Using CP2K 2026.2 with LDA, the effective hole mass is calculated for one of 10 crystals that contain gallium after another, until one comes within 0.070 mₑ of 0.294 mₑ. Each crystal structure had first been relaxed with PBEsol, and these calculations build on that. Here are the candidates together with their minimum direct gap, as found in earlier calculations.

```
candidate	minimum direct gap (eV)
YAlGa2N4 (Pm)	2.085
ScGaCu2O4 (P-3m1)	1.550
AlGa2BP4 (P3m1)	0.639
GaAlAs2 (Pmc2_1)	0.892
AlGa3In2N6 (P31m)	1.268
AlGa5As6 (Cm)	0.361
Zn2GaPN4 (I-4)	3.056
Ga5SbAs2P2 (Cm)	0.338
MgScGaO4 (R3m)	3.221
Sc2GaInB2N6 (C2)	1.838
```

As a guide, earlier results show that crystals that contain gallium with a larger minimum direct gap mostly have a larger effective hole mass. The first candidate is ScGaCu2O4, and its effective hole mass comes out as 1.287 mₑ. That is too high, so the next candidate has a smaller minimum direct gap: AlGa5As6, with 0.361 eV. It gives 0.062 mₑ. The last two results, joined by a straight line, suggest a minimum direct gap of about 0.586 eV. Next is therefore AlGa2BP4, at 0.639 eV, the nearest remaining candidate, giving 0.296 mₑ. That is close enough to 0.294 mₑ, which makes this the crystal the search was after.